At which shear strain between [1-100] and [11-20] does the band gap of AlGa3P4 (R3m) reach 1.31 eV, to within 0.03 eV? Calculations with PBEsol in VASP are used to find out. Only the settings 0, +2.25, +4.5 and +6.75 % are available for calculation.

A first calculation at 0 % yields 1.45 eV. With the first setting already at the limit of the range and its result too high, every remaining candidate lies on one side. Next in line is +2.25 %, with a result of 1.30 eV. Since this is close enough to 1.31 eV, the search ends at this point. An interpolation between the runs puts the point of exactly 1.31 eV at roughly +2.10 %.